Which of these 13 crystals that contain nickel has a maximum zone-centre phonon frequency without LO shift of 200.22 cm⁻¹, within 6.00 cm⁻¹? We find out by calculating maximum zone-centre phonon frequency without LO shift for one candidate after another with MACE-MPA-0 in MACE 0.3.16.

Here is the mean nearest-neighbour distance of each candidate, from earlier calculations:

```
candidate            mean nearest-neighbour distance (Å)
CoNiB (Ima2)                                        2.12
NiPd3Ge4 (Pm)                                       2.47
Al2CoNi (P3m1)                                      2.45
Al4NiCu2Pt (P4/mmm)                                 2.56
Ni2SiGe (P2_1/c)                                    2.31
Ni4Te3Se (P-6m2)                                    2.62
CoNi6Sn (P4/mmm)                                    2.51
Fe3Co2Ni7 (Pmmm)                                    2.49
YNi4Cu (Cmmm)                                       2.50
Ni2AgAu (Pmm2)                                      2.72
CoNi2Cu2 (I4/mmm)                                   2.48
NbAl5Ni4 (P4/mmm)                                   2.53
V3Co2NiSi3 (P3m1)                                   2.33
```

So to pick the next candidate, we lean on what earlier results show for crystals that contain nickel: those with a larger mean nearest-neighbour distance mostly have a lower maximum zone-centre phonon frequency without LO shift. We start with NiPd3Ge4, and its maximum zone-centre phonon frequency without LO shift comes out at 223.98 cm⁻¹. The value being too high, the search turns to CoNi6Sn, which has a larger mean nearest-neighbour distance (2.51 Å). Its calculated value is 253.28 cm⁻¹. So CoNi6Sn took us further from the target, even though mean nearest-neighbour distance said otherwise. Mean nearest-neighbour distance is only a rough guide, and the search continues. Since the result is above the target, we pick Ni4Te3Se with its larger mean nearest-neighbour distance of 2.62 Å. That gives 201.36 cm⁻¹. This one meets the target of 200.22 cm⁻¹ within the tolerance, which makes it the crystal we were after.